### Finding the biaxial strain in the (0001) plane for a target minimum optical phonon frequency in SiC (wurtzite)

The goal is the biaxial strain in the (0001) plane at which SiC (wurtzite) has a minimum optical phonon frequency of 271.10 cm⁻¹, to within 0.50 cm⁻¹. Runs use non-SCC DFTB in DFTB+. Runs are only possible at the settings -1.5, -0.75, 0, +0.75 and +1.5 %.

A first run at 0 % yields 273.94 cm⁻¹.

That is too high, and one run does not show which way to go, so a second run is made at -1.5 %. It gives 277.60 cm⁻¹.

A straight line through the last two runs reaches the target at about +1.16 %. The nearest available setting is +1.5 %, which gives 267.91 cm⁻¹.

A linear estimate from the last two points puts the target near +0.51 %. We run at +0.75 %, the closest setting, and get 271.40 cm⁻¹.

With this result inside the tolerance, the search is complete.